To find the biaxial strain in the (0001) plane at which TiMn2 (P6_3/mmc) attains a strain normal to the plane of -1.433 %, within 0.200 %, we performed a series of PET-OMat-S calculations with UPET. Since runs are possible only at -2, -1, +1 and +2 %, the answer is restricted to these values.

Starting at -1 %, we obtain 0.935 %. It is known that a crystal that is stretched in a plane usually gets thinner across it. As the current result was too high, this pointed to +1 % as the next setting, and the run there gave -0.913 %. The straight line defined by the last two results crosses the target at approximately +1.6 %, so the next run was made at +2 %, the nearest available setting. It yields -1.813 %. The target of -1.433 % falls between the results obtained at +1 % and +2 %, which are neighbours among the available settings. Neither result is within the tolerance, however, and the search therefore found no setting. The closest is +2 %, which gave -1.813 %, while linear interpolation puts the crossing at about +1.6 %.